**Looking through crystals that contain selenium for the target minimum direct gap**

Which of 10 crystals that contain selenium reaches a minimum direct gap of 0.8 eV, within 0.1 eV? We compute candidates one by one using HSE06+D3(BJ) in VASP. The structures come from an earlier relaxation with PBEsol, a different method from the one used here. Each candidate comes with a known mean atomic mass, as follows:

| candidate | mean atomic mass (u) |
|---|---|
| CdHgSeS (P3m1) | 106.01 |
| Cd4HgTe3Se2 (Imm2) | 119.10 |
| ZnSe (wurtzite) | 72.18 |
| Zn2TeSe (Pmn2_1) | 84.33 |
| BeCdTeSe (P3m1) | 82.00 |
| Mg3HgSe4 (Pm) | 73.67 |
| ZnCdSe2 (P3m1) | 83.93 |
| Ge2Se3S (C2) | 69.04 |
| Bi2SeO2 (I4/mmm) | 105.79 |
| Na3PSe4 (I-43m) | 51.98 |

The choice follows a trend from earlier results: in crystals that contain selenium, the mean atomic mass and minimum direct gap mostly move in opposite directions, so a higher mean atomic mass points to a smaller minimum direct gap. We begin the search at Na3PSe4, which yields 2.0 eV. Since the value is too high, we try Zn2TeSe, which has a higher mean atomic mass (84.33 u). Result: 1.9 eV. Above target, so a higher mean atomic mass is next: CdHgSeS (106.01 u) gives 0.8 eV. This is the crystal we want, and the search ends.